# Search among crystals of space group P3m1 for a set estimated Vickers hardness

The search covers 8 crystals of space group P3m1, and ends when a candidate with an estimated Vickers hardness of 4.13 GPa, within 0.30 GPa, is found. Each PET-OMAD-S+D3(BJ) calculation is done in UPET.

The candidates and their mean nearest-neighbour distance, taken from earlier calculations, are shown below.

| candidate | mean nearest-neighbour distance (Å) |
|---|---|
| Al5InP6 | 2.3583 |
| AlIn2Sb3 | 2.7081 |
| AlIn2P3 | 2.4291 |
| AlIn2As3 | 2.5179 |
| Al2SbAs | 2.5050 |
| AlGaInN3 | 1.9402 |
| Si4SnC5 | 1.8963 |
| AlGaIn4N6 | 2.0212 |

Candidates are picked using a trend seen in earlier results for crystals of space group P3m1, where a larger mean nearest-neighbour distance mostly goes with a lower estimated Vickers hardness.

The first candidate is AlGaIn4N6, with an estimated Vickers hardness of 8.98 GPa.

The result exceeds the target, so a crystal with a larger mean nearest-neighbour distance is needed. Al5InP6, with 2.3583 Å, gives 5.98 GPa.

Drawing a straight line through the two latest results gives a mean nearest-neighbour distance of about 2.5662 Å. AlIn2As3, with 2.5179 Å, is the nearest of those remaining and gives 4.13 GPa.

This crystal is therefore the one that was looked for, and no further candidates need checking.